To find the share of Bi replaced by Sb that brings the lattice parameter a of NaBiSe2 (Fd-3m) to 11.9112 Å (within 0.0080 Å), I ran a series of MACE-MPA-0 calculations with MACE. For this one, runs can be done at 0, 25, 50, 75 and 100 % and nowhere in between.

Starting at 50 %, the run gives 11.9988 Å. Too high, but a single run doesn't show the trend. A second run at 75 % gives 11.9570 Å.

Right direction, not far enough yet. The run at 100 % gives 11.9142 Å. That meets the target within the tolerance, and the search ends here.